Among 10 crystals of three elements, we seek one with a density of 9.140 g/cm³ ± 0.200 g/cm³, computing candidates in turn with PBEsol using VASP 6.6.1.

The table gives the known mean atomic mass of every candidate.

```
candidate,mean atomic mass (u)
NaBiSe2 (R-3m),97.48
ZrHf2C3 (P2_1/m),80.71
VZn6Mo (P4/mmm),67.40
Ba2CuO3 (Immm),64.37
GaCu6Sn (Pmm2),71.21
ScInN2 (Cmmm),46.95
MnAlPt2 (Heusler),118.02
YNbPd (I4mm),96.08
Ti2MoB6 (R-3m),28.50
BaTiO3 (cubic perovskite),46.64
```

Earlier results for crystals of three elements show that a higher mean atomic mass mostly goes with a higher density, which guides the choice. For BaTiO3, the first candidate, the density is 6.179 g/cm³. The value is too low. ZrHf2C3, with a higher mean atomic mass (80.71 u), gives 10.821 g/cm³. From a straight line through the last two points, the target lies at a mean atomic mass near 68.37 u. We calculate VZn6Mo (67.40 u) and obtain 8.246 g/cm³. A straight line through the last two results puts the target at a mean atomic mass of about 72.02 u. Of the remaining candidates, GaCu6Sn (71.21 u) comes nearest and gives 9.129 g/cm³. This crystal meets the target of 9.140 g/cm³, ending the search after four runs.